Finding the right pressure for a chosen volume per atom in K2PbClF6 (Fm-3m)

For K2PbClF6 (Fm-3m), the aim is a volume per atom of 19.77 Å³, within 0.08 Å³. The question is what pressure gets there, and r2SCAN calculations in VASP answer it. Not every setting is open to calculation. Runs can be carried out at 0, 0.5, 1 and 2 GPa only.

The search opens at 0 GPa, with a result of 21.32 Å³.

The result so far is too high, and physics points the way: pressure lowers the volume per atom. Moving accordingly to 0.5 GPa gives 20.83 Å³.

A straight line through the last two runs reaches the target at about 1.58 GPa. The nearest available setting is 2 GPa, which gives 19.76 Å³.

Close enough: the search is complete.